Among 10 films with (110) faces that contain antimony, I looked for one with a surface energy of 0.59 J/m² to within 0.04 J/m², running PET-OMAD-S in UPET 0.3.1 on one candidate after the other. Earlier calculations already provide the mean nearest-neighbour distance of all candidates:

```json
[
  {"candidate": "NbSb2(110)", "crystal structure": "C2/m", "film": "13.4 Å", "mean nearest-neighbour distance (Å)": 2.8236},
  {"candidate": "In2SbAs(110)", "crystal structure": "I-42d", "film": "11.2 Å", "mean nearest-neighbour distance (Å)": 2.6767},
  {"candidate": "AlSb(110)", "crystal structure": "zinc blende", "film": "13.1 Å", "mean nearest-neighbour distance (Å)": 2.6528},
  {"candidate": "SbO2(110)", "crystal structure": "C2/c", "film": "10.1 Å", "mean nearest-neighbour distance (Å)": 1.9757},
  {"candidate": "Sb4Te3Se3(110)", "crystal structure": "P-1", "film": "7.0 Å", "mean nearest-neighbour distance (Å)": 2.7011},
  {"candidate": "TaMo2SbN2(110)", "crystal structure": "P4mm", "film": "8.7 Å", "mean nearest-neighbour distance (Å)": 2.1479},
  {"candidate": "Na3Sb(110)", "crystal structure": "Fm-3m", "film": "5.3 Å", "mean nearest-neighbour distance (Å)": 3.0819},
  {"candidate": "ZnSnSb2(110)", "crystal structure": "I-42d", "film": "6.7 Å", "mean nearest-neighbour distance (Å)": 2.6644},
  {"candidate": "CdAgSb(110)", "crystal structure": "half-Heusler", "film": "9.3 Å", "mean nearest-neighbour distance (Å)": 2.7992},
  {"candidate": "BSb(110)", "crystal structure": "zinc blende", "film": "9.2 Å", "mean nearest-neighbour distance (Å)": 2.2222}
]
```

In earlier results for films with (110) faces that contain antimony, the mean nearest-neighbour distance and the surface energy mostly move in opposite directions. A larger mean nearest-neighbour distance therefore points to a lower surface energy, and that guides the choice.

1. First up is In2SbAs(110). Its surface energy comes out at 0.46 J/m².
2. Since the value falls short, a candidate with a smaller mean nearest-neighbour distance comes next. That is AlSb(110) (2.6528 Å), which gives 0.61 J/m².

This is close enough to 0.59 J/m², and the search ends here after two runs.